The question is which biaxial strain in the (110) plane brings the mean nearest-neighbour distance of Ni5Au3 (I4/mmm) to 2.5866 Å, within 0.0040 Å. It is answered by SevenNet-0 calculations carried out with SevenNet. Runs are available at -3, -2, -1 and 0 % and at no intermediate or further settings.

A first run at 0 % results in 2.6405 Å. Because stretching a crystal usually moves its atoms apart, a value that is too high indicates which side to search. The next setting was -1 %, and the result was 2.6141 Å. Drawing a straight line through the last two points puts the target near -2.0 %. The run at -2 %, the nearest available setting, gives 2.5877 Å. This is sufficiently close to the target of 2.5866 Å, so the search ends after three runs.